Among 12 crystals that contain niobium, which one reaches a formation energy of -0.494 eV/atom, within 0.050 eV/atom? Candidates are calculated one by one with PBEsol in GPAW 26.7.0.

The table below lists the mean nearest-neighbour distance of each candidate, as known from earlier calculations.

```
candidate            mean nearest-neighbour distance (Å)
Nb3VN4 (Pmm2)                                      2.138
TiNbAlW (P4mm)                                     2.737
ZrNbSi4 (F222)                                     2.593
Ti3Nb2MoN6 (P4/mmm)                                2.112
TaNbCu6S8 (P-42m)                                  2.319
HfNb2Pb3O9 (Cmmm)                                  2.181
ZrTiNbN3 (P3m1)                                    2.170
HfNbSiGe (P2_1/m)                                  2.564
ZrHf3Nb2N6 (P-3m1)                                 2.227
TaNbMoSi6 (P222_1)                                 2.550
Nb5P6 (P6_3/mcm)                                   2.485
NbVN2 (Ama2)                                       2.101
```

To pick the next candidate, it helps that earlier results for crystals that contain niobium show the formation energy mostly rising with the mean nearest-neighbour distance: a larger mean nearest-neighbour distance tends to mean a higher formation energy.

For Ti3Nb2MoN6, the first candidate, the calculation gives -1.390 eV/atom. Since the result is below the target, I picked Nb5P6, with a larger mean nearest-neighbour distance of 2.485 Å, and got -0.752 eV/atom. Based on a straight line through the previous two results, a mean nearest-neighbour distance of about 2.636 Å should do it. That makes ZrNbSi4 (2.593 Å) the best choice left, and it gives -0.656 eV/atom. Too low. Moving to a larger mean nearest-neighbour distance, the next candidate is TiNbAlW at 2.737 Å, giving -0.226 eV/atom. Unfortunately the search came up empty. What I have so far, combined with the rule used to pick candidates, says the wanted mean nearest-neighbour distance lies between 2.593 Å and 2.737 Å. None of the untried candidates falls in that range. Closest was ZrNbSi4, at -0.656 eV/atom.